# Tuning the ionisation energy of HfO2 (Pca2_1) by varying the thickness of a film with (100) faces

Using PBE in the unnamed code, we searched for the thickness of a film with (100) faces at which HfO2 (Pca2_1) has an ionisation energy of 7.036 eV, within 0.010 eV. Only 5.3, 7.9, 10.6 and 13.2 Å are available as settings for the runs.

The first run, at 10.6 Å, gives 7.008 eV.

This is too low. To find the direction, we made a second run at 13.2 Å, which gives 7.005 eV.

Since the result moved away from the target, we tried 7.9 Å instead. It gives 7.036 eV.

This lies within the tolerance, which ends the search after three runs.